The task is to find, among 14 crystals of three elements, a crystal whose transverse speed of sound is 2.968 km/s, with a tolerance of 0.090 km/s. Each candidate is calculated in turn using SevenNet-0 in SevenNet. The following table shows the volume per atom of the candidates, as found in earlier calculations.

```
candidate,structure,volume per atom (Å³)
CrMoN2,P3m1,9.73
TaNbP2,Imm2,16.07
InFeO3,cubic perovskite,11.39
CuAg2Sn,Pm,17.82
In8Ag3Au,Pm-3m,25.31
Al2SnO5,Cmcm,11.33
FeNiPt,P3m1,12.82
In4BiAs3,P-43m,32.17
Ga4InN5,R3m,12.56
Al3GaS6,Cm,19.20
CoCu2S4,Imma,16.05
ScIn3O6,R3,12.97
Hf5As5O2,C2/m,17.66
CrCo10W,Cm,11.17
```

Within crystals of three elements, earlier calculations suggest that a larger volume per atom usually comes with a lower transverse speed of sound. That tendency guides which candidate is tried next.

1. For the first candidate, Hf5As5O2, the transverse speed of sound comes out at 1.575 km/s.
2. Since the value falls short of the target, the next candidate should have a smaller volume per atom. This is CrMoN2, at 9.73 Å³, which yields 2.958 km/s.

The result fits the target, so this is the crystal in question. In all, two runs were made.